The mean nearest-neighbour distance of Mg2ScSe3F (P-6m2) depends on the biaxial strain in the (0001) plane. Runs with PBE in GPAW are used to find where it comes to 2.53 Å, within 0.01 Å. Runs can only be done at -3, -1.5, 0, +1.5 and +3 %. Nothing in between is available.

The first run, at +3 %, gives 2.62 Å. So far the result is too high. It is known that stretching a crystal usually moves its atoms apart. This points to 0 % as the next setting, and it gives 2.58 Å. The linear estimate from the last two runs puts the target near -3.8 %. We run at -3 %, the closest setting, and obtain 2.53 Å. This lies within the tolerance, and the search ends.